# Finding the share of Ta replaced by Nb that gives Ta2O5 (Pbam) a target band gap

At which share of Ta replaced by Nb does the band gap of Ta2O5 (Pbam) reach 2.756 eV, within 0.020 eV? Calculations with LDA in the unnamed code answer this. Calculations can only be carried out at the following settings: 0, 25, 50, 75 and 100 %.

The search begins with a run at 0 %, which gives 3.022 eV. Next comes 25 %, which gives 2.859 eV. It is chosen because the first run, made at the extreme setting, gave a value that was too high, so only settings on the opposite side are left to try. From a straight line through the two latest points, the target should be near 41 %. At 50 %, the nearest possible setting, we get 2.743 eV. That result is close enough to 2.756 eV, and the search stops after three runs.